The task is to find the biaxial strain in the (111) plane at which ZnS (zinc blende) has a mean nearest-neighbour distance of 2.3175 Å, within 0.0005 Å. Calculations with PBEsol, run in Quantum ESPRESSO, provide the answer. The available runs cover -0.5, 0, +0.5 and +1 % and nothing in between.

At -0.5 %, the first calculation yields 2.3112 Å. So far the result is too low, and stretching a crystal usually moves its atoms apart. That points the search toward +0.5 %, where the value becomes 2.3193 Å. Between -0.5 % and +0.5 % the value should pass the target, so 0 % is the next choice. The result is 2.3173 Å. This lies close enough to the target to end the search. Between the runs, interpolation puts the exact value of 2.3175 Å at about +0.050 %.